Which of 14 crystals that contain tungsten has a formation energy of -2.74 eV/atom, within 0.10 eV/atom? I calculate the formation energy with vdW-DF-C09 in SIESTA, one candidate at a time. For each candidate, the volume per atom is known from earlier calculations and is given here.

| candidate | structure | volume per atom (Å³) |
|---|---|---|
| ZrHfW2Mo2 | Imm2 | 17.97 |
| TiWO5 | Amm2 | 12.92 |
| TiWO4 | Cmmm | 10.79 |
| Sr2ZnWO6 | P2_1/c | 12.43 |
| WAs2 | I4/mmm | 17.98 |
| HfWTe2Se2 | P-6m2 | 23.47 |
| W2S5O | I4/mmm | 22.85 |
| HfTiWN3 | Imm2 | 10.35 |
| HfW3N4 | Cmmm | 10.46 |
| WO3 | P6/mmm | 15.12 |
| TaNbW4 | Cmmm | 16.33 |
| RhW | CsCl type | 15.01 |
| Ti4NbW2MoSi8 | Amm2 | 14.75 |
| TaNbW2Te8 | P-6m2 | 25.49 |

Earlier results on crystals that contain tungsten link a larger volume per atom to a higher formation energy in most cases, and I rely on that when picking candidates.

I start with Sr2ZnWO6, whose formation energy comes out as -2.91 eV/atom.

The value falls short of the target, so I move to TiWO5, whose volume per atom of 12.92 Å³ is larger. The calculation gives -2.73 eV/atom.

So this is the crystal the search was after, and I stop here.